The question is at which strain along [111] under uniaxial stress the minimum direct gap of ZnTe (zinc blende) reaches 1.10 eV, within 0.01 eV. I answered it with vdW-DF-C09 calculations in SIESTA. Only the following settings are available for the runs: 0, +1, +2 and +3 %.

A first calculation at 0 % comes out at 1.21 eV. Too high on the first try, and that try was already at one end of the range. So the remaining candidates all lie on one side, and the next run uses +2 %, giving 1.09 eV. The result is within the tolerance around the target, which ends the search after two runs. Interpolated between the runs, the setting for exactly 1.10 eV is about +1.83 %.